This part of the report searches for the strain along [010] under uniaxial stress that gives Ag3Au (Pmmn) a density of 12.849 g/cm³, within 0.010 g/cm³, based on calculations with EAM in LAMMPS. Only the settings -2.4, -1.2, 0, +1.2 and +2.4 % were available for the runs.

At 0 %, the first calculation gives 12.780 g/cm³. Physics gives a clear hint here: stretching a crystal usually lowers its density. With the value too low, the next setting to try was -1.2 %, and it produced 12.845 g/cm³. Finally, -1.2 % gives 12.845 g/cm³, meeting the target of 12.849 g/cm³ after two runs.